The question here is which of 16 crystals that contain lead has a formation energy of -0.4609 eV/atom to within 0.1000 eV/atom. We calculate the formation energy candidate by candidate with r2SCAN, using the unnamed plane-wave code. The mean atomic mass is already known for every candidate and is listed below.

| candidate | structure | mean atomic mass (u) |
|---|---|---|
| GePb2C | P-4m2 | 124.76 |
| SrRu2PbO6 | Pmn2_1 | 59.30 |
| KPb2BiO6 | I-42m | 75.85 |
| CaZrAg2Pb2 | P-62m | 126.91 |
| CuPbTe2 | P4/mmm | 131.49 |
| HgSn2Pb3Te6 | C2/m | 152.10 |
| Sn9Pb3O16 | C222 | 69.50 |
| ZrHfPb2O6 | Pmm2 | 78.01 |
| CdPbSeS | P4/mmm | 107.66 |
| SrHf2PbO6 | Imm2 | 74.78 |
| Ca2TiPbO6 | P4/mmm | 43.12 |
| Ba3ZrPb2O9 | P4/mmm | 70.77 |
| HgPb2TeSe2 | Immm | 150.09 |
| BaSrZrPbO6 | Pmmm | 61.94 |
| Al4SnPbO8 | Pm | 40.13 |
| ZrTiPb2O6 | P4/mmm | 64.95 |

For crystals that contain lead, earlier results indicate that the formation energy is mostly higher where the mean atomic mass is higher. We rely on this when choosing candidates.

For HgSn2Pb3Te6, the first candidate, we obtain -0.3333 eV/atom. To bring the result down, we pick a crystal with a lower mean atomic mass, namely HgPb2TeSe2 (150.09 u), and obtain -0.4080 eV/atom. That result lies within the tolerance, which makes this crystal the one sought. The search took two runs in total.